Which pressure gives Hf2TiRuN4 (Pmmm) the mean nearest-neighbour distance we want?

Using LDA in SIESTA, we search for the pressure at which the mean nearest-neighbour distance of Hf2TiRuN4 (Pmmm) equals 2.144 Å within 0.001 Å. The available runs cover 0, 2, 4 and 6 GPa, and no other settings.

Starting at 0 GPa, we obtain 2.157 Å. The current value is too high. We know that pressure usually brings the atoms closer together. That points to 2 GPa as the next setting, and it gives 2.152 Å. A linear estimate based on the last two runs points to about 5.2 GPa. We take the nearest available setting, 6 GPa, which gives 2.144 Å. This is within the tolerance, so the search ends here.